# Finding a target minimum direct gap in crystals of two elements

Goal: among 10 crystals of two elements, find one whose minimum direct gap is 1.5 eV within 0.1 eV. Calculations use HSE06 in the unnamed code, one crystal at a time. Geometries were taken from an earlier relaxation with PBE+D3(BJ).

We already have the mean atomic mass for each crystal, listed below.

```
candidate	mean atomic mass (u)
WS2 (P6_3/mmc)	83
CrO3 (Ama2)	25
SnSe2 (CdI2 type)	92
NiO2 (P-3m1)	30
HfSe2 (P2_1/c)	112
WSe3 (P4/ncc)	105
HgSe (P3_221)	140
GaSe (P6_3/mmc)	74
NbCl5 (P2_1/c)	45
BaO (P4/nmm)	77
```

For crystals of two elements, those with a higher mean atomic mass mostly have a smaller minimum direct gap. We use this to choose the next candidate.

We calculate WSe3 first and get 0.8 eV.

Since the result is too low, the next candidate has a lower mean atomic mass: WS2, at 83 u, giving 2.3 eV.

The linear estimate is a mean atomic mass of about 95 u. The closest remaining candidate is SnSe2, at 92 u, which gives 1.6 eV.

SnSe2 reaches 1.6 eV and meets the target. In all, three runs were needed.